Screening crystals of three elements for a target band gap

Goal: a band gap of 1.26 eV, within 0.20 eV, among 13 crystals of three elements. Candidates are run singly with r2SCAN in VASP 6.6.1. Geometries come from an earlier relaxation with PBEsol.

Each candidate's mean atomic mass is known in advance:

```
candidate             mean atomic mass (u)
TaInO4 (P2/c)                           60
MgCdO2 (P3m1)                           42
Hf3TiO8 (I-42m)                         59
SiPb2C (R3m)                           114
VWN2 (P-3m1)                            66
InCo3O6 (R3)                            39
Mg3ZnO4 (Cmmm)                          25
ZrGa2Fe2 (I4/mmm)                       68
Ti3SnO8 (P-4)                           33
Pb3TeSe2 (I4/mmm)                      151
Co3PdPt2 (P3m1)                        112
Si2Ge3C (Cm)                            48
YPtSb (half-Heusler)                   135
```

Among crystals of three elements, a higher mean atomic mass has mostly gone with a smaller band gap in earlier results. The search uses this to choose candidates.

1. First run: Ti3SnO8, giving 4.18 eV.
2. The value is too high. Co3PdPt2, whose mean atomic mass is higher at 112 u, gives 0.00 eV.
3. ZrGa2Fe2 follows, chosen for its lower mean atomic mass of 68 u. Result: 0.00 eV.
4. The result is below target. Next is MgCdO2, with a lower mean atomic mass of 42 u, giving 1.24 eV.

The target is met within the tolerance, and this crystal ends the search.